At which pressure does Ba2PbO4 (I4/mmm) have a minimum optical phonon frequency of 89.5 cm⁻¹, within 2.0 cm⁻¹? Calculations with PBE in VASP provide the answer. We cannot choose the setting freely, because runs are possible only at 0, 5, 10, 15 and 20 GPa.

We start at 0 GPa and obtain 62.5 cm⁻¹. Since the first run, made at the end of the range, gave a value that was too low, every setting that could raise it lies on the same side. We take 5 GPa next and find 78.5 cm⁻¹. From a straight line through the two latest points, the target should lie near 8.4 GPa. The closest setting available, 10 GPa, yields 89.6 cm⁻¹. This is within the tolerance of the target, so the search ends here.